Searching crystals that contain gallium for a chosen formation energy

The goal is a crystal with a formation energy of -0.388 eV/atom, within 0.010 eV/atom, from a pool of 13 crystals that contain gallium. Calculations with LDA, run in Quantum ESPRESSO 7.5, check the candidates one by one. We already have the mean atomic mass of each crystal, as listed here.

```
candidate      structure  mean atomic mass (u)
GaB2AsN2              Cm                  32.4
Ga3BSbP3            Pmm2                  54.3
Al3Ga2As5            R3m                  59.5
GaN            rock salt                  41.9
Ga2SbAs              R3m                  84.0
Ga3InSbP3           Pmm2                  67.3
Al3Ga5As5N3         P3m1                  52.9
Ga3SbP2            I-4m2                  65.5
AlGa4In3As8           Pm                  78.1
Al3Ga3Sb5N          P3m1                  76.1
Al3Ga5Sb4AsN3       P3m1                  64.6
Ga3SbAs2           I-4m2                  80.1
GaIn2Sb2As          P3m1                 103.0
```

Within crystals that contain gallium, earlier results link a higher mean atomic mass to a higher formation energy in most cases. That link steers the choice.

The first candidate is Al3Ga3Sb5N, with a formation energy of -0.021 eV/atom.

The value is above the target, so the next choice is GaB2AsN2, with a lower mean atomic mass of 32.4 u, and it gives -0.385 eV/atom.

This crystal meets the target, and the search stops here.